This entry identifies which of 9 crystals with the zinc-blende structure has a volume per atom of 22.952 Å³, within 0.600 Å³. It calculates the volume per atom for one candidate at a time with MS2 in GPAW 26.7.0.

The table below gives the known mean atomic mass for all candidates.

| candidate | mean atomic mass (u) |
|---|---|
| AgS | 70.0 |
| AgSe | 93.4 |
| GaAs | 72.3 |
| PdTe | 117.0 |
| GePb | 139.9 |
| BN | 12.4 |
| GaN | 41.9 |
| CuI | 95.2 |
| BSb | 66.3 |

In earlier results for crystals with the zinc-blende structure, the volume per atom is mostly larger when the mean atomic mass is higher. The candidates are chosen with this in mind.

BN comes first and gives 5.838 Å³.

The value is too low, so AgSe, with a higher mean atomic mass of 93.4 u, comes next and gives 25.311 Å³.

A straight line through the last two results reaches the target at a mean atomic mass near 83.6 u. Nearest among those left is GaAs (72.3 u), with a result of 22.990 Å³.

The crystal therefore fits the target, which ends the search.